The biaxial strain in the (0001) plane at which TiNbAlC (P-6m2) attains a given strain normal to the plane

The task is to find the biaxial strain in the (0001) plane that brings the strain normal to the plane of TiNbAlC (P-6m2) to −0.4 %, within 0.1 %, with PET-MAD-S 1.6 calculations in UPET 0.3.1. Runs could be performed at -1, -0.5, +0.5 and +1 % and at no other settings.

A first calculation at −1 % gives 0.7 %. The result is too high, and because a crystal that is stretched in a plane usually gets thinner across it, the search moves to −0.5 %, where the value is 0.4 %.

Drawn through the last two runs, a straight line meets the target at about +0.83 %. The next run is at +1 %, the nearest setting, and gives −0.8 %. A straight line through the last two runs reaches the target at about +0.50 %. The nearest available setting, +0.5 %, gives −0.4 %. This lies within the tolerance, and the search ends after four runs.